Among 9 crystals that contain magnesium, we want one whose minimum direct gap comes to 2.2 eV, within 0.1 eV. Calculations run one candidate at a time with HSE06@PBE in GPAW. We took structures that had already been relaxed with PBE.

The table below lists the mean atomic mass of each candidate, which is already known.

```
candidate       structure  mean atomic mass (u)
Mg3GeO4              Cmmm                    26
LiMgAs       half-Heusler                    35
Mg2ZnCdSe4             Pm                    68
Mg4NbInO8             I-4                    31
MgZnO2               C2/m                    30
MgZn5Cd2Te8          P3m1                   100
KLaMgMoO6           F-43m                    39
MgSnB2O6              R-3                    26
MgPb2Br6            P-3m1                   102
```

For crystals that contain magnesium, earlier calculations suggest that the mean atomic mass and the minimum direct gap tend to move in opposite directions: a higher mean atomic mass mostly means a smaller minimum direct gap. That guides which candidate to try.

The first candidate is Mg4NbInO8, and its minimum direct gap comes out as 4.3 eV.

Being too high, this points towards a higher mean atomic mass. The candidate Mg2ZnCdSe4, with a mean atomic mass of 68 u, gives 2.4 eV.

The result is too high, so the next mean atomic mass should be higher. MgZn5Cd2Te8 has 100 u. It gives 1.6 eV.

We are closing this search with no hit. Judging by the results so far and the rule we searched by, the mean atomic mass of the wanted crystal should lie between 68 u and 100 u. None of the untried candidates has a mean atomic mass in that interval. The closest was Mg2ZnCdSe4, with 2.4 eV.